This search asks at which biaxial strain in the (001) plane the volume per atom of Si4GeSn2C (Cm) reaches 19.82 Å³, within 0.03 Å³. LDA calculations in CP2K 2026.2 answer it. A run is possible at -0.75, 0, +0.75 and +1.5 %, and at no setting in between or beyond.

A first run at +1.5 % returns 20.35 Å³. So far the result is too high. Because stretching a crystal usually gives it more volume, the next run uses 0 % and obtains 19.98 Å³. A linear estimate from the last two runs puts the target near -0.65 %. We run at -0.75 %, the closest setting available, and obtain 19.80 Å³. This lies within the tolerance, so the search stops.